The aim of this series is to determine at which pressure the minimum direct gap of Ga3AlAs4 (P-43m) reaches 1.22 eV, within 0.02 eV. Calculations with PBEsol in FLEUR MaX-R8.1 are used to answer this. Before the present calculations, r2SCAN had been used to relax the crystal structures. The available settings are limited to 0, 2, 4 and 6 GPa, and calculations at intermediate values are not possible.

The initial run was made at 0 GPa and produced 0.73 eV. The starting setting was the most extreme one available. Its value fell short of the target. Settings on the far side do not exist, so the search moved the other way. With 4 GPa, the value is 1.07 eV. On a straight-line estimate through the last two results, the target lies at about 5.8 GPa. The next run was therefore made at 6 GPa, the nearest possible setting, and gave 1.22 eV. The tolerance is met, and the search is accordingly closed.